Here we look for a crystal with a band gap of 0.30 eV, within 0.02 eV, among 10 crystals that contain gallium. One candidate at a time is calculated with PBE+D3(BJ) using SIESTA. Before we start, let's look at the formation energy of each candidate, as found in earlier calculations.

| candidate | structure | formation energy (eV/atom) |
|---|---|---|
| Ga2TeSe | P-6m2 | −0.430 |
| GaInSeS | Pm | −0.605 |
| Ga3InTe4 | P3m1 | −0.301 |
| Ga5As4P | R3m | −0.330 |
| Al2Ga2In4Sb3As5 | Amm2 | −0.178 |
| GaIn4Sb3P2 | R3m | −0.074 |
| Ga4SbAsP2 | P-42m | −0.260 |
| Al5Ga3SbP7 | Cm | −0.420 |
| Ga8Te4Se3S | P3m1 | −0.433 |
| Ga4TeSe2S | P3m1 | −0.528 |

Earlier results for crystals that contain gallium show that those with a higher formation energy mostly have a smaller band gap. We can use this to guide the choice. We begin with GaIn4Sb3P2. Its calculated band gap is 0.00 eV. This is too low, so a crystal with a lower formation energy is taken next: Ga4SbAsP2, with −0.260 eV/atom. It gives 0.31 eV. Here we have found the crystal we wanted, after two runs.